Which strain along [1-100] under uniaxial stress puts the volume per atom of MgAl (R-3m) at 19.567 Å³, within 0.009 Å³? Calculations with PET-OMat-S in UPET 0.3.1 settle it. Runs are only available at 0, +0.5, +1 and +1.5 %.

I started at +1.5 % and got 19.620 Å³.

The value is too high, and since stretching a crystal usually gives it more volume, the next run uses +0.5 %. It gives 19.499 Å³.

The last two runs, joined by a straight line, put the target near +1.06 %. The closest available, +1 %, gives 19.562 Å³.

That meets the target of 19.567 Å³ within the tolerance, so no further runs are needed.